At which thickness of a film with (110) faces does the mean nearest-neighbour distance of RuOsB4 (Pmm2) come to 1.890 Å, to within 0.002 Å? Calculations with r2SCAN in the unnamed code are used to find out. Settings other than 4.9, 7.3, 9.7 and 12.2 Å cannot be run.

The first run, at 4.9 Å, gives 1.865 Å.

Starting from an end setting gave a result that is too low. The search therefore proceeds in the one direction left open, to 7.3 Å, where the result is 1.891 Å. This meets the target of 1.890 Å within the tolerance, and the search stops here.